This search finds the share of Ti replaced by Hf that gives Y4Ti3SnO14 (R-3m) a formation energy of -3.3274 eV/atom, within 0.0060 eV/atom. Each run is a PBEsol calculation in GPAW. No setting other than 0, 33.3, 66.7 and 100 % can be run.

Run one, at 0 %: -3.2412 eV/atom. The opening run, at an extreme setting, gave too high a value. That leaves settings on a single side. Next is 33.3 %, with a result of -3.2826 eV/atom.

A straight line through the last two runs reaches the target at about 69 %. The nearest available setting, 66.7 %, gives -3.3245 eV/atom. That result meets the target of -3.3274 eV/atom within the tolerance. The search stops after three runs.